Question: which of 13 crystals of three elements reaches a minimum direct gap of 1.828 eV, to within 0.100 eV? Candidates are run one after another with rSCAN in VASP 6.6.1.

The volume per atom of every candidate is already known from earlier calculations:

```
candidate                 volume per atom (Å³)
ZrGeO4 (R-3m)                           10.014
KTaO3 (cubic perovskite)                12.719
SiGeO4 (Cmmm)                            8.559
MgCO3 (R-3c)                             9.166
HfTi3O8 (C2/m)                          10.884
In3As2P (P3m1)                          27.514
CaCdO2 (P4/mmm)                         13.427
AlIn2Sb3 (I-4m2)                        33.220
AlInAs2 (R3m)                           25.532
YAl2N3 (P-3m1)                          10.272
TlSbTe2 (R-3m)                          34.282
GaInP2 (P-4m2)                          22.845
Ag2PdO2 (Immm)                          13.584
```

Among crystals of three elements, a larger volume per atom has mostly gone with a smaller minimum direct gap in earlier results, and the search uses that as a guide. The first candidate is Ag2PdO2, with a minimum direct gap of 1.111 eV. Since that is too low, we pick MgCO3, whose volume per atom is smaller at 9.166 Å³. Its result is 6.302 eV. The last two results, joined by a straight line, point to a volume per atom near 12.974 Å³. Of the remaining crystals, KTaO3 fits best (12.719 Å³). Its result is 3.246 eV. Drawing a straight line through the last two points, the target should sit near a volume per atom of 14.368 Å³. CaCdO2 is nearest among those left, with 13.427 Å³, and comes out at 1.779 eV. This crystal is the one we were after, and the search ends.